Which biaxial strain in the (001) plane gives Ga4BiSb3 (P-43m) the mean nearest-neighbour distance I want

The question here is which biaxial strain in the (001) plane gives Ga4BiSb3 (P-43m) a mean nearest-neighbour distance of 2.717 Å, within 0.001 Å. I calculated it with PBE in VASP 6.6.1. Runs are possible at 0, +0.8, +1.6 and +2.4 % and at no other settings.

The first run, at 0 %, gives 2.710 Å. The result so far is too low. Since stretching a crystal usually moves its atoms apart, I moved to +0.8 %, which gives 2.717 Å. +0.8 % gives 2.717 Å, close enough to 2.717 Å. Done after two runs.